### Dependence of the density of TaSe2 (CdI2 type) on biaxial strain in the (0001) plane

The biaxial strain in the (0001) plane at which the density of TaSe2 (CdI2 type) reaches 9.33 g/cm³, within 0.01 g/cm³, is sought by calculations with LDA in VASP 6.6.1. The available settings are limited to -2.25, -1.5, -0.75 and 0 %.

The search is started at -0.75 %, where 9.24 g/cm³ is obtained.

Because stretching a crystal usually lowers its density, and the value so far is too low, the search was moved to -1.5 %. A value of 9.33 g/cm³ was found.

The tolerance is met, and the search is concluded after two runs.